Search among crystals of space group Pm for a target formation energy

Calculations with PBE in SIESTA are made for one candidate after another, to find which of 11 crystals of space group Pm has a formation energy of −0.6806 eV/atom within 0.0900 eV/atom.

Values of volume per atom from prior calculations are available for all candidates:

```
candidate    volume per atom (Å³)
Al2GaInN4                    12.3
Ti4Ge3C                      17.3
In2Ni4CuAg                   14.3
Mg3CdCo2Te6                  31.8
Ta4CoNi3Si4                  13.6
BaZr2PbO6                    15.1
PtIrSiGe                     15.7
Ga3InSb4                     32.1
Zn3CuO4                      12.2
Mg6Zn3CdO10                  10.2
Ni4SiGe3                     13.5
```

Among crystals of space group Pm, a larger volume per atom has in earlier results mostly gone with a higher formation energy. The search makes use of this.

For the first candidate, Ti4Ge3C, the formation energy is found to be −0.2263 eV/atom. This is too high, so a crystal with a smaller volume per atom is taken next: Ta4CoNi3Si4, whose volume per atom is 13.6 Å³. It gives −0.6858 eV/atom. This crystal fulfils the requirement. No further candidates are examined.